**A target formation energy among crystals of four elements**

Which of 8 crystals of four elements has a formation energy of -1.86 eV/atom, within 0.08 eV/atom, is settled here by calculating the candidates one after another with PBEsol in VASP 6.6.1. Values of the mean nearest-neighbour distance, known from earlier calculations, are collected below for all candidates.

```
candidate	structure	mean nearest-neighbour distance (Å)
Li2NbVO6	R3	1.86
PdIrSiGe	Pmn2_1	2.43
Ba3CaRu2O9	P-3m1	2.13
Rb2S3N2O3	Pm	1.75
BaSn2PbO6	Imm2	2.17
In2NiAgPd	P3m1	2.63
Mn2GaCo4Ge	R-3m	2.43
Mg2GaAgS4	I-42m	2.35
```

As earlier results for crystals of four elements show, those with a larger mean nearest-neighbour distance tend to have a higher formation energy, which serves as a guide in choosing candidates.

Starting with Ba3CaRu2O9, the calculation gives -2.22 eV/atom. Next comes BaSn2PbO6, chosen for its larger mean nearest-neighbour distance of 2.17 Å because the last result was too low, and it yields -1.90 eV/atom. This crystal is therefore the one that was sought.